The search ran over 10 crystals of space group R-3m, looking for a minimum direct gap of 1.365 eV within 0.200 eV. Candidates were calculated one after another with HSE06 in VASP. Before any of this, the crystal structures had been relaxed with PBEsol.

The mean atomic mass of every candidate was already known and was listed as follows.

| candidate | mean atomic mass (u) |
|---|---|
| GaAgO2 | 52.40 |
| SiGe4 | 63.72 |
| SnPb4S5 | 110.78 |
| RbLaS2 | 72.12 |
| Mg3ZnSi2O8 | 23.03 |
| K4TaInCl12 | 48.75 |
| RbYS2 | 59.62 |
| LaOF | 57.97 |
| Cs2LiGaCl6 | 55.52 |
| RbScS2 | 48.64 |

The choice was guided by earlier results for crystals of space group R-3m, where those with a higher mean atomic mass mostly had a smaller minimum direct gap. The first candidate was Cs2LiGaCl6, and its minimum direct gap came out as 4.614 eV. Since the result was above the target, we moved to a higher mean atomic mass and took SnPb4S5 (110.78 u), which gave 0.489 eV. That was too low, so the next crystal had a lower mean atomic mass. It was SiGe4, with 63.72 u, and it gave 1.072 eV. It was too low, so we went for a crystal with a lower mean atomic mass. That was RbYS2, at 59.62 u, and it came out at 3.993 eV. The search came up empty. What we had computed, together with the rule behind the search, put the wanted mean atomic mass between 59.62 u and 63.72 u. When we went through the candidates not yet tried, none of them had a mean atomic mass in that interval. Our closest result was 1.072 eV, for SiGe4.